For GaFe4Os2Sn (Amm2), the biaxial strain in the (010) plane is sought at which the density amounts to 11.76 g/cm³, with a tolerance of 0.03 g/cm³. Calculations with MACE-MPA-0 in MACE serve to find it. The settings open to calculation are restricted to -2.4, -1.2, 0, +1.2 and +2.4 %.

At 0 %, the first run yields 11.95 g/cm³. Because the current result is too high and stretching a crystal usually lowers its density, the search proceeds to +1.2 %. The value found there is 11.77 g/cm³. This is within the tolerance, and the search ends.